The target is an in-plane stress of 4.072 GPa for SiO2 (rutile), with a tolerance of 0.800 GPa. The setting varied is biaxial strain in the (001) plane. Each run is a rigid-ion Morse calculation in LAMMPS. No setting other than -2, -1, +1 and +2 % is open for a run.

The search starts at +2 %. The result there is 6.598 GPa.

A value that is too high calls for a change of setting. It is known that more stretching needs more tensile stress. This points to -1 %. With -1 %, the value is -4.098 GPa.

By a straight line through the last two results, the target lies at about +1.3 %. +1 % is the nearest setting that can be used. It gives 3.536 GPa.

This lies close enough to the target of 4.072 GPa. The search stops after three runs.

The complete set of runs is tabulated here in sequence.

| strain (%) | in-plane stress (GPa) |
|---|---|
| 2 | 6.598 |
| -1 | -4.098 |
| 1 | 3.536 |